We want to find the biaxial strain in the (001) plane at which NiSb2 (Pnnm) has a strain normal to the plane of 2.261 %, give or take 0.200 %. To get there, we run PBE in SIESTA. The runs are limited to -2.4, -1.2, +1.2 and +2.4 %, with nothing in between.

First try: +1.2 %, which gives -1.285 %. The value so far is too low, and we know that a crystal that is stretched in a plane usually gets thinner across it. That points us to -1.2 %, which gives 1.112 %. The linear estimate from the last two runs puts the target at about -2.4 %. At -2.4 %, the nearest option, we get 2.233 %. That lands inside the tolerance around the target of 2.261 %, so we stop.

Here is the whole sequence of runs, first to last.

```json
[
  {"strain (%)": 1.2, "normal strain (%)": -1.285},
  {"strain (%)": -1.2, "normal strain (%)": 1.112},
  {"strain (%)": -2.4, "normal strain (%)": 2.233}
]
```